Candidates from 8 crystals of space group Fmmm that contain silicon are calculated one by one with r2SCAN in the unnamed plane-wave code until one has a product of resistivity and mean free path of 14.908 ×10⁻¹⁶ Ω m² within 0.100 ×10⁻¹⁶ Ω m².

The table lists the volume per atom of each candidate from previous calculations.

```
candidate	volume per atom (Å³)
TaMoSi	15.210
ZrTaSi	17.390
ZrMoSi	16.358
HfTaSi	17.056
TiMoSi	14.773
HfMoSi	16.115
TaNbSi	16.155
NbMoSi	15.297
```

Among crystals of space group Fmmm that contain silicon, a larger volume per atom has mostly gone with a larger product of resistivity and mean free path in earlier results. The choice is guided by this.

The first candidate, HfMoSi, gives 14.169 ×10⁻¹⁶ Ω m².

This is too low, so a crystal with a larger volume per atom follows: ZrMoSi (16.358 Å³), which gives 14.867 ×10⁻¹⁶ Ω m².

It is thus the crystal sought, identified after two runs.